### Selecting from crystals of two elements by Debye temperature

The question is which of 9 crystals of two elements has a Debye temperature of 207.11 K within 20.00 K. To answer it, we calculate the Debye temperature with SevenNet-l3i5 in SevenNet, taking the candidates one by one.

Each candidate's mean nearest-neighbour distance is already available from earlier calculations, and the table below sets these values out.

| candidate | structure | mean nearest-neighbour distance (Å) |
|---|---|---|
| InS | rock salt | 2.825 |
| FePd3 | Cu3Au type | 2.756 |
| AlPt2 | P6_3/mmc | 2.593 |
| ScN | NiAs type | 2.279 |
| Ta3Nb | Cmmm | 2.865 |
| TiO2 | P3_121 | 1.823 |
| BeSe | zinc blende | 2.244 |
| ZnO | rock salt | 2.169 |
| SiC | wurtzite | 1.892 |

Earlier results for crystals of two elements show that those with a larger mean nearest-neighbour distance mostly have a lower Debye temperature, and this guides our choice among the candidates.

For the first candidate, TiO2, the Debye temperature comes to 247.79 K. Since the result is too high, SiC comes next. Its mean nearest-neighbour distance of 1.892 Å is larger. The calculation gives 940.55 K. Contrary to the rule of thumb, SiC took us further from the target, which shows that the mean nearest-neighbour distance does not decide everything. The search goes on. As the last result is too high, we pick InS, whose mean nearest-neighbour distance of 2.825 Å is larger, and find 218.92 K. That falls within the tolerance, so the search ends here with this crystal after three runs.